To find which of 9 bismuth-doped crystals that contain tin reaches a substitution energy of 0.9 eV within 0.2 eV, the candidates are calculated one by one with PBEsol in VASP 6.6.1.

Listed in the following table is the change in volume per atom of each candidate, as obtained in earlier calculations.

```
candidate,crystal structure,defect,change in volume (%)
Rh3Sn2S2,R-3m,"Bi-doped, cell of 28 atoms",2.0
Mg2SiSnN4,I-4,"Bi-doped, cell of 32 atoms",3.8
SnPbTe2,R-3m,"Bi-doped, cell of 28 atoms",-0.4
Si2Ge3Sn,P3m1,"Bi-doped, cell of 24 atoms",3.1
Si6Ge7Sn,R3,"Bi-doped, cell of 42 atoms",1.5
Ge4SnTe4Se,Cm,"Bi-doped, cell of 30 atoms",-0.7
GeSn3O8,Immm,"Bi-doped, cell of 24 atoms",3.3
Hf2SiSnO8,I-4m2,"Bi-doped, cell of 24 atoms",3.2
SnSiO4,Cmmm,"Bi-doped, +2% biaxial strain in the (001) plane, cell of 24 atoms",2.0
```

Within bismuth-doped crystals that contain tin, earlier results show that the substitution energy is mostly higher where the change in volume per atom is larger. This tendency guides the selection. With Bi-doped Si6Ge7Sn as the first candidate, the result is 1.5 eV. To bring the value down, the next candidate is Bi-doped SnPbTe2, whose change in volume per atom is smaller at -0.4 %. The result is 1.2 eV. With the value too high, Bi-doped Ge4SnTe4Se follows, having a smaller change in volume per atom of -0.7 %. It gives 0.9 eV. With this result inside the tolerance, the search among crystals ends after three runs.